**Target volume per atom of ZnCd2Pt (P4/mmm): scan in share of Cd replaced by In**

Calculations with UPET at the PET-MAD-S 1.6 level are used to find the share of Cd replaced by In at which ZnCd2Pt (P4/mmm) has a volume per atom of 17.92 Å³ ± 0.05 Å³. The data set contains runs at 0, 25, 50, 75 and 100 % and at no other settings.

At 0 %, the first calculation yields 17.39 Å³. The search started at an end of the setting range. That run gave a value below the target, so the remaining candidates all lie on one side of it. 50 % is next and gives 17.91 Å³. This value meets the target within the tolerance, and the search is finished after two runs.